Finding the share of Ti replaced by Nb that gives TiC (rock salt) a set lattice parameter c

The lattice parameter c of TiC (rock salt) depends on the share of Ti replaced by Nb. We look for the setting that gives 4.368 Å, within 0.010 Å. Each run uses SevenNet-0 in SevenNet. The runs exist for 0, 33.3, 66.7 and 100 %, and for no other settings.

The first run, at 33.3 %, gives 4.394 Å. The value is too high. One run does not show which way to go, so we try 0 %. It gives 4.335 Å. No setting meets the target of 4.368 Å. The settings 0 % and 33.3 % are neighbours, and the target lies between their results. Neither result falls within the tolerance. The closest is 33.3 %, with 4.394 Å. A straight line between the two results reaches 4.368 Å at about 19 %.